Locating the pressure at which SiO2 (P3_121) attains a given lattice parameter c

The aim here is to find the pressure for which SiO2 (P3_121) has a lattice parameter c of 5.228 Å, within 0.010 Å, using PET-MAD-S 1.6 calculations in UPET. Runs are limited to 0, 3, 6, 9 and 12 GPa, and no intermediate settings are available.

A first calculation is made at 0 GPa and gives 5.421 Å.

Physically, pressure usually shortens the lattice parameters. As the value so far is too high, the next run was made with 3 GPa, which yields 5.326 Å.

The last two results define a straight line that meets the target at about 6.1 GPa. At 6 GPa, the nearest setting available, the value is 5.267 Å.

A linear estimate from the last two results places the target near 8.0 GPa. We therefore run at 9 GPa, the closest available setting, and obtain 5.226 Å.

The result is within the tolerance of the target value, so no further runs are needed.